Our task is to find a crystal. It should have an elastic constant C44 of 59 GPa, within 4 GPa. The candidates are 11 crystals of space group R-3m, and we calculate them one by one with MACE-MPA-0 in MACE. Before we start, let us look at what is known. Earlier calculations provide the volume per atom of each candidate. The table lists them.

```
candidate   volume per atom (Å³)
LaTlS2                      29.9
HfNbO4                      10.8
TiSn3S8                     22.9
Zn4CdAu2Pt                  16.3
LiCuO2                       8.9
Ga3AlN4                      9.4
Ta2Co3Ag                    13.9
Fe3Ni4Pt                    12.1
LaTlSe2                     33.1
Cs4VBiCl12                  36.1
Li2Pd3Se8S                  22.1
```

The volume per atom is a good guide here. For crystals of space group R-3m, earlier results show that a larger volume per atom mostly means a lower elastic constant C44. We choose candidates with this in mind. The first candidate is LaTlS2. Its elastic constant C44 comes out as 18 GPa. The target is higher than this. We move to a crystal with a smaller volume per atom. That is Li2Pd3Se8S, at 22.1 Å³. The result is 6 GPa. Here the rule of thumb fails. Li2Pd3Se8S moved us away from the target. The volume per atom does not explain everything. We continue. As the result falls short of the target, the search turns to a crystal with a smaller volume per atom, namely HfNbO4 (10.8 Å³), and obtains 155 GPa. A linear estimate from the last two results places the target near a volume per atom of 18.1 Å³. The closest remaining candidate is Zn4CdAu2Pt, at 16.3 Å³, giving 3 GPa. By a straight line through the last two points, the target lies near 14.3 Å³ in volume per atom. Ta2Co3Ag (13.9 Å³) is nearest and gives 61 GPa. So this crystal matches the target of 59 GPa. We can stop the search now.